To find out at which pressure the mean nearest-neighbour distance of Cs2HgPbBr6 (P4/mmm) equals 3.0187 Å within 0.0080 Å, a series of PBE runs was made in VASP. Keep in mind that results exist only at 0, 1.5, 3 and 6 GPa.

A first calculation at 3 GPa comes out at 2.9960 Å.

So far the result is too low. We know that pressure usually brings the atoms closer together, so the search moves to 1.5 GPa. That run gives 3.0374 Å.

No setting hits the target of 3.0187 Å. The results for 1.5 GPa and 3 GPa, which are neighbours, lie on either side of it, but neither is within the tolerance. The closer of the two is 1.5 GPa, with 3.0374 Å. A straight line between the two results reaches the target at about 2.2 GPa.